For W3Si5Ge (Imm2), find the biaxial strain in the (001) plane that gives an in-plane stress of 4.21 GPa, to within 0.80 GPa. You compute each setting with PBE in VASP 6.6.1. You can run the calculation only at -1.6, -0.8, +0.8 and +1.6 %.

A first calculation at +1.6 % gives 7.26 GPa. The current value is too high. From physics we know that more stretching needs more tensile stress, so +0.8 % is the sensible next choice. It yields 3.75 GPa. The value is within the tolerance, and the search ends after two runs.